The aim is to find the strain along [001] under uniaxial stress at which the volume per atom of LaTiAlSnO6 (F-43m) reaches 11.272 Å³, within 0.008 Å³. Calculations with PET-OMAD-S in UPET are used to answer this. Calculations are available only at -3.6, -2.4, -1.2 and 0 %, so the question can be answered only for these settings.

Starting at 0 %, the calculation returns 11.334 Å³. It is known that stretching a crystal usually gives it more volume. With the current value too high, the search therefore continues at -2.4 %, where the result is 11.213 Å³.

The last two runs, joined by a straight line, point to roughly -1.2 %. Since -1.2 % is the nearest setting available, it is calculated next and gives 11.272 Å³. The result is close enough to the target value of 11.272 Å³, so the search ends after three runs.